For ZnCd3S4 (Cm), the band gap is to be brought to 1.47 eV, within 0.03 eV, by choice of share of Zn replaced by Hg. Each run is a calculation with r2SCAN in GPAW 26.7.0. Runs can be carried out at 0, 33.3, 66.7 and 100 % and at no other setting.

First run: 66.7 %, result 1.29 eV. Too low. To find the direction, a second run follows at 33.3 %, with the result 1.49 eV. This meets the target 1.47 eV within the tolerance. The search ends, having taken two runs.